Which of 9 sheets that contain tellurium has an electron affinity of 4.61 eV, within 0.03 eV? Candidates are calculated one by one, using LDA in Quantum ESPRESSO. All structures were first relaxed at the PBE+D3(BJ) level.

The table below lists the band gap of every candidate, as obtained in earlier calculations.

```json
[
  {"candidate": "InTe", "form": "3 layers", "band gap (eV)": 0.543},
  {"candidate": "Sc2Te3", "form": "3 layers", "band gap (eV)": 0.165},
  {"candidate": "In4Te2SeS", "form": "2 layers", "band gap (eV)": 0.783},
  {"candidate": "Sb2Te2Se", "form": "3 layers", "band gap (eV)": 0.229},
  {"candidate": "PtTe2", "form": "parallel, Te over Te", "band gap (eV)": 0.224},
  {"candidate": "GaGeTe", "form": "single layer", "band gap (eV)": 0.783},
  {"candidate": "GaTe", "form": "single layer", "band gap (eV)": 1.402},
  {"candidate": "Hf3TeSe5", "form": "single layer", "band gap (eV)": 0.274},
  {"candidate": "Sb2Te3", "form": "3 layers", "band gap (eV)": 0.239}
]
```

Earlier results for sheets that contain tellurium show that those with a larger band gap mostly have a smaller electron affinity. This guides the choice of candidates.

1. We began with Sb2Te2Se, which gives 4.72 eV.
2. Since the value is too high, the search moves to a larger band gap and takes Sb2Te3 (0.239 eV), which yields 4.61 eV.

This crystal meets the requirement, and no further candidates need checking.